**A target formation energy among crystals of space group Pm**

Among 12 crystals of space group Pm, which one has a formation energy of -0.723 eV/atom? The tolerance is 0.100 eV/atom. Candidates are calculated one after another with SevenNet-0+D3(BJ) in SevenNet.

Earlier calculations give the volume per atom for every candidate. The following table lists them.

| candidate | volume per atom (Å³) |
|---|---|
| KLaHfTiO6 | 12.99 |
| MgHg3Te4 | 34.69 |
| LaLuY2O6 | 14.02 |
| CdHg5Se6 | 29.47 |
| MgHg3S4 | 25.08 |
| MgHg3Se4 | 28.69 |
| SiGeSn2O8 | 10.53 |
| Mo2TeSeS2 | 20.01 |
| MgHg3O4 | 16.29 |
| Ga3In5Se5S3 | 26.72 |
| Ga2BP3 | 16.76 |
| InSb3Te5Se | 30.21 |

For crystals of space group Pm, earlier results link the volume per atom and the formation energy. Where the volume per atom is larger, the formation energy is mostly higher. This guides the selection.

The first candidate is SiGeSn2O8. Its formation energy comes out as -1.944 eV/atom.

This is too low. A crystal with a larger volume per atom is next: Mo2TeSeS2, with 20.01 Å³. It gives -0.770 eV/atom.

This matches the target of -0.723 eV/atom within the tolerance. It is the crystal that was sought.